A density of 8.89 g/cm³, within 0.05 g/cm³, was sought for GePb3C2 (Cmc2_1) by varying the pressure. All runs were performed with PBEsol in CP2K. The settings available for the runs are limited to 0, 2, 4 and 8 GPa.

At 8 GPa, the first calculation yielded 9.55 g/cm³. The result up to this point was too high. This, together with the fact that pressure raises the density, led to 2 GPa being calculated next, and 8.86 g/cm³ was obtained.

This result is within the tolerance, so the search was concluded. By interpolation between the runs, a value of exactly 8.89 g/cm³ would be reached at about 2.26 GPa.